The task was to find a crystal with a transverse speed of sound of 1.94 km/s, within 0.05 km/s, among 10 crystals of two elements. Calculations used CHGNet 0.3.0 in the chgnet package, one crystal after another. We started from earlier results. The table gives the volume per atom for each candidate.

| candidate | volume per atom (Å³) |
|---|---|
| PtRu2 (CdI2 type) | 14.6 |
| HfV (CsCl type) | 17.9 |
| BP (wurtzite) | 11.7 |
| WN (wurtzite) | 11.9 |
| NiF2 (rutile) | 11.5 |
| In2O3 (R-3c) | 13.3 |
| FeNi (P4/mmm) | 11.2 |
| FeNi3 (Cu3Au type) | 10.9 |
| AlN (rock salt) | 8.4 |
| Mg2Cu (antifluorite) | 20.2 |

Earlier results for crystals of two elements showed a pattern. Those with a larger volume per atom mostly had a lower transverse speed of sound. This guided the choice. The first candidate was AlN. Its transverse speed of sound came out as 5.79 km/s. That was too high. So a crystal with a larger volume per atom came next: Mg2Cu, with 20.2 Å³. It gave 1.96 km/s. The crystal matched the target. We stopped here.